**Selection from films that contain cadmium by electron affinity**

Among 10 films that contain cadmium, the aim is an electron affinity of 4.21 eV (tolerance 0.04 eV). Candidates are calculated one by one using PBEsol in GPAW.

The table lists the band gap for every candidate, taken from previous calculations.

| candidate | crystal structure | film | band gap (eV) |
|---|---|---|---|
| MgCd2Se3(100) | I-4m2 | 10.7 Å | 1.6 |
| Cd3Te2Se(100) | Imm2 | 4.5 Å | 2.0 |
| HgCdSe2(11-20) | P3m1 | 6.5 Å | 1.4 |
| Cd2SeS(110) | – | 9 Å, S at the surface | 1.4 |
| Cd5Se2S3(110) | – | 10 Å, Se at the surface | 1.3 |
| CdBiS2Cl(001) | Pnma | 18.8 Å | 0.9 |
| HgCdTe2(11-20) | P3m1 | 6.9 Å | 1.5 |
| ZnCd3Se4(010) | Cm | 8.4 Å | 1.6 |
| CdTe(10-10) | wurtzite | 4.0 Å | 1.8 |
| CdSnO3(001) | C2/m | 7.0 Å | 1.4 |

Prior data on films that contain cadmium link a larger band gap with a smaller electron affinity in most cases. This relation directs the search. First, CdSnO3(001) is calculated, yielding 6.32 eV. This is too high, so a crystal with a larger band gap follows: Cd3Te2Se(100), with 2.0 eV. It gives 3.52 eV. Linear estimation gives a band gap of about 1.9 eV for the target. Among the candidates left, CdTe(10-10) lies nearest at 1.8 eV, and its result is 3.55 eV. This is too low, so a crystal with a smaller band gap follows: MgCd2Se3(100), with 1.6 eV. It gives 4.24 eV. With the target of 4.21 eV met, this crystal is the one sought, found after four runs.